### Searching crystals of space group F-43m that contain platinum for a wanted density of states near the Fermi level

Which of 12 crystals of space group F-43m that contain platinum has a density of states near the Fermi level of 0.45 states/eV per atom, within 0.02 states/eV per atom? We calculate the density of states near the Fermi level for one candidate at a time. Each run uses PBEsol in Quantum ESPRESSO.

The mean nearest-neighbour distance of each candidate was calculated earlier. The next table gives these values.

```
candidate  mean nearest-neighbour distance (Å)
ZnGaAgPt                                 2.697
MnAgPtGe                                 2.707
LiZnPtSn                                 2.726
Li2AlPt                                  2.594
AgPtRhBi                                 2.827
Li2GaPt                                  2.593
CdPtRhBi                                 2.867
NaPtRhBi                                 2.844
LiInPtPb                                 2.904
ScAlCdPt                                 2.819
InCdPtPb                                 3.027
Li2InPt                                  2.721
```

Among crystals of space group F-43m that contain platinum, a larger mean nearest-neighbour distance mostly goes with a higher density of states near the Fermi level. This is known from earlier results. It guides the choice of candidates.

The first calculation is for NaPtRhBi. It gives 0.89 states/eV per atom. The result is above the target. The next candidate should have a smaller mean nearest-neighbour distance. We take Li2AlPt, whose mean nearest-neighbour distance is 2.594 Å. It gives 0.34 states/eV per atom. This is too low. So we pick a crystal with a larger mean nearest-neighbour distance: MnAgPtGe, with 2.707 Å. It gives 0.36 states/eV per atom. The last result is too low. We therefore try LiZnPtSn, whose mean nearest-neighbour distance of 2.726 Å is larger. This gives 0.26 states/eV per atom. Against the rule of thumb, LiZnPtSn moved the result away from the target. So the mean nearest-neighbour distance does not explain everything. The search continues. We are below the target. Next is AgPtRhBi, with a larger mean nearest-neighbour distance of 2.827 Å. Its result is 0.80 states/eV per atom. This is too high. So we pick a crystal with a smaller mean nearest-neighbour distance: ScAlCdPt, with 2.819 Å. It gives 0.46 states/eV per atom. The tolerance is met. We have found the crystal we were looking for.